**The density of NbNiSi (half-Heusler) as a function of pressure: search for the target value**

For NbNiSi (half-Heusler), the pressure giving a density of 7.085 g/cm³ within 0.009 g/cm³ is located with LDA calculations in GPAW. Runs are restricted to 0, 1.5, 3, 4.5 and 6 GPa, and no other settings can be used.

Starting at 0 GPa, the result is 6.914 g/cm³. It is known that pressure raises the density. With the current value too low, 3 GPa was therefore chosen next, and 7.015 g/cm³ was obtained. Linear estimation from the last two runs gives about 5.1 GPa. The run is made at 4.5 GPa, the closest available, with the result 7.063 g/cm³. Not far enough yet. The next run is made further on, at 6 GPa, and gives 7.109 g/cm³. The target of 7.085 g/cm³ is bracketed by the adjacent settings 4.5 GPa and 6 GPa, neither of which is close enough. The best available result is therefore 7.063 g/cm³, from 4.5 GPa. A straight line between the two results reaches 7.085 g/cm³ at approximately 5.2 GPa.